# Target density of states near the Fermi level among crystals of two elements

The 11 crystals of two elements are searched for a density of states near the Fermi level of 0.742 states/eV per atom, within 0.020 states/eV per atom, by calculating one candidate at a time with PW91 in Quantum ESPRESSO 7.5. Structures had been relaxed with PBEsol before these calculations. Each candidate's mean atomic mass is known beforehand and listed below.

| candidate | structure | mean atomic mass (u) |
|---|---|---|
| Nb5Te4 | I4/m | 108.3 |
| Ta2In3 | P4/m | 141.3 |
| Hf2N | rutile | 123.7 |
| ZrW9 | P-6m2 | 174.6 |
| HfAl2 | I4/mmm | 77.5 |
| ZrN | rock salt | 52.6 |
| Al2Cu | I4/mmm | 39.2 |
| LaB6 | Pm-3m | 29.1 |
| Ta2Ga3 | P4/m | 114.2 |
| LaPd | Cmcm | 122.7 |
| Ti2Cd | I4/mmm | 69.4 |

The choice is guided by earlier results for crystals of two elements: where the mean atomic mass is higher, the density of states near the Fermi level is mostly higher as well. The first candidate is ZrW9, with a density of states near the Fermi level of 1.019 states/eV per atom. Since the value is too high, the search moves to a lower mean atomic mass: LaPd (122.7 u), giving 0.753 states/eV per atom. With the result inside the tolerance of the target, this crystal is the one sought. The search took two runs.